We look among 10 crystals that contain scandium for one with a band gap of 4.23 eV, within 0.20 eV. The band gap is calculated with PBE in GPAW 26.7.0, one candidate after another. The geometries entering these calculations come from an earlier relaxation with PBEsol.

For every candidate we already know the mean atomic mass, as given in the following table.

| candidate | mean atomic mass (u) |
|---|---|
| Sc2GeTe2Se2 (C2) | 82.2 |
| ScGaIn2Sb4 (P3m1) | 103.9 |
| ScGaSeS2 (P2/m) | 51.6 |
| Sc2AlInSe6 (R3) | 70.6 |
| Sc2O3 (R-3c) | 27.6 |
| Sc3InO6 (R3) | 34.6 |
| LiScS2 (R-3m) | 29.0 |
| YSc4In3N8 (Pm) | 45.3 |
| ScAl2BiO6 (R3) | 40.4 |
| ScAl3Ga2N6 (Cm) | 29.1 |

For crystals that contain scandium, earlier results indicate that the band gap is mostly smaller where the mean atomic mass is higher. The choice of candidates follows this trend.

Starting with Sc2GeTe2Se2, we obtain a band gap of 0.25 eV.

Since the value is too low, we choose Sc2O3, which has a lower mean atomic mass of 27.6 u. The calculation yields 4.24 eV.

Since the result falls within the tolerance, the search ends with this crystal.